Search over pressure for a target melting point in CaO (rock salt)

The aim is to find the pressure at which the melting point of CaO (rock salt) reaches 3384.76 K, within 50.00 K. This is determined by calculations with r2SCAN in VASP. A machine-learned potential gave a first melting point, which was then corrected to r2SCAN. Only the settings 0, 3, 6 and 9 GPa can be used for the runs.

Starting at 9 GPa gave 3900.32 K. The first run was made at the extreme end of the available settings, and its result was too high. Only settings on one side therefore remain, and 6 GPa was taken next. It gave 3611.06 K. From a straight line through the last two points, the target is expected at approximately 3.7 GPa, so the nearest available setting, 3 GPa, was used next, giving 3386.89 K. This is within the tolerance of the target, and the search was ended after three runs.